The volume per atom of WMo2 (Fmmm) as the strain along [010] under uniaxial stress is varied

We want to know the strain along [010] under uniaxial stress for which the volume per atom of WMo2 (Fmmm) comes to 15.92 Å³ within 0.01 Å³. Calculations with MACE-MPA-0, carried out in MACE, will tell us. Keep in mind that runs are available only at -2, -1, 0, +1 and +2 %, so the answer has to be one of these values.

We begin with a run at 0 %, which gives 15.80 Å³. Our current result is too low, and we know that stretching a crystal usually gives it more volume. This tells us which side of the range to search, and the next run, with +1 %, gives 15.85 Å³.

If we draw a straight line through the two most recent results, it meets the target near +2.4 %. We therefore run at +2 %, the closest setting we can use, and get 15.91 Å³. Since the value now falls within the tolerance, no further runs are needed, and the search finishes after three runs.

The table below lists every run described above, in the order in which it was carried out.

| strain (%) | volume per atom (Å³) |
|---|---|
| 0 | 15.80 |
| 1 | 15.85 |
| 2 | 15.91 |